For AlGa2In3P6 (P31m), the volume per atom depends on the biaxial strain in the (0001) plane. The aim is a volume per atom of 24.34 Å³, within 0.07 Å³. We calculate it with PET-OMat-S in UPET. Calculations are available only at the following settings: -2, -1, 0, +1 and +2 %.

The first run, at 0 %, gives 23.60 Å³. So far the result is too low. It is known that stretching a crystal usually gives it more volume. The search therefore moves to +2 %. The value there is 24.35 Å³. The target of 24.34 Å³ is thus met. The search required two runs. By interpolation, the setting for exactly 24.34 Å³ is about +1.97 %.